Calculations with PBEsol in VASP were used to find the strain along [100] under uniaxial stress at which the band gap of SrZr2PbO6 (I-42m) came to 3.339 eV, to within 0.005 eV. Runs were available for 0, +1, +2 and +3 %, and only for these.

The run at +1 % came first and yielded 3.308 eV.

A second run was made at 0 %, because the value was too low and one run did not show the direction. This run gave 3.336 eV. This lay close enough to 3.339 eV, and the search was ended after two runs.